Here we search among 11 crystals that contain zirconium for one with an elastic constant C13 of 106 GPa, within 5 GPa. Each candidate is calculated in turn with MACE-MPA-0+D3(BJ) in MACE. From earlier calculations, the formation energy of each candidate is already known, and the table below lists these values.

| candidate | formation energy (eV/atom) |
|---|---|
| Zr3Hf4TiS16 (P-3m1) | −1.6300 |
| ZrHfSiGeO8 (I-4) | −3.0726 |
| Zr2Se3S (P3m1) | −1.4252 |
| Zr2HfSnO8 (I-4) | −3.1719 |
| SrZrO3 (P4/mbm) | −3.4739 |
| BaSrZrSnO6 (P4/mmm) | −2.9579 |
| ZrTiSe2S2 (P3m1) | −1.3709 |
| Zr4BiSb3O14 (R-3m) | −2.4734 |
| ZrPbBi2O6 (R3) | −1.9809 |
| ZrHfTiSiSe8 (I-4) | −0.8836 |
| ZrGeO4 (I-4m2) | −2.5901 |

Previous results for crystals that contain zirconium point to a simple trend, in which those with a higher formation energy mostly have a lower elastic constant C13. The choice of candidates follows this trend.

For the first candidate, ZrHfSiGeO8, the calculation gives 149 GPa.

Too high, so we move to a higher formation energy and try Zr4BiSb3O14 (−2.4734 eV/atom). Its result is 121 GPa.

From the last two results, a straight line reaches the target at a formation energy of about −2.1524 eV/atom. We take ZrPbBi2O6 (−1.9809 eV/atom), the nearest remaining candidate, and get 50 GPa.

The results so far and the rule that guided the search indicate that the crystal we are after should have a formation energy between −2.4734 eV/atom and −1.9809 eV/atom. None of the untried candidates falls in that range, so the search ends here without a match. The closest result was that of Zr4BiSb3O14, at 121 GPa.